To identify a crystal with a band gap of 4.25 eV (tolerance 0.20 eV) among 11 crystals that contain germanium, candidates were calculated sequentially with TM in VASP. Values of mean nearest-neighbour distance for each candidate, from earlier calculations, are listed below.

```
candidate,mean nearest-neighbour distance (Å)
La2MgGeO6 (R-3),2.0249
HfGeO3 (cubic perovskite),2.2024
GeS2 (I-42d),2.2263
PtSiGe (half-Heusler),2.5245
GeSnO3 (cubic perovskite),2.1797
CaAg2Ge2 (I4/mmm),2.6530
ZrGeO3 (cubic perovskite),2.2254
WSiGe (F222),2.6171
Si3GeO8 (Cmmm),1.7839
W6Si2Ge (P-62m),2.5779
Hf3GeO8 (Immm),1.9799
```

In earlier results for crystals that contain germanium, mean nearest-neighbour distance and band gap mostly change in opposite directions. Candidates are chosen accordingly.

First run: GeS2, with a band gap of 2.57 eV.

The result falls short of the target. The next candidate has a smaller mean nearest-neighbour distance: Hf3GeO8 (1.9799 Å), which gives 2.35 eV.

The result for Hf3GeO8 moved away from the target, contrary to the rule of thumb, so the mean nearest-neighbour distance is not the only factor. The search continues. Since the value is below the target, Si3GeO8 is chosen next for its smaller mean nearest-neighbour distance of 1.7839 Å. It yields 4.12 eV.

This is the required crystal. The search is complete after three runs.